The question is which of 9 crystals of space group C2 that contain oxygen has an effective electron mass of 1.37 mₑ, within 0.04 mₑ. The effective electron mass is calculated for one candidate at a time with WC in SIESTA 5.4.2. Before these calculations, all structures were relaxed with PBEsol. The band gap of every candidate is known from earlier calculations. It is listed below.

```
candidate    band gap (eV)
Hf3GeO8                5.0
Al2In2S5O              0.7
LaYNb2O8               3.5
SiO2                   6.4
Na8Ti3SnO12            2.9
Na8TiSn3O12            2.8
Ge2CO6                 3.6
Na4TiSnO6              3.0
LuScSi2O7              4.7
```

Among crystals of space group C2 that contain oxygen, a larger band gap mostly goes with a larger effective electron mass. This rule comes from earlier results. It is used to pick the next candidate.

The first candidate is LaYNb2O8. Its effective electron mass comes out as 1.23 mₑ.

The result falls short. Next comes Ge2CO6, with a larger band gap of 3.6 eV. The calculation gives 0.56 mₑ.

The calculation for Ge2CO6 did not bring the target closer. Clearly the band gap does not decide alone. The search continues. A result that is too low calls for a larger band gap. The candidate SiO2 has 6.4 eV. It yields 1.37 mₑ.

This result meets the target of 1.37 mₑ. The search ends with this crystal.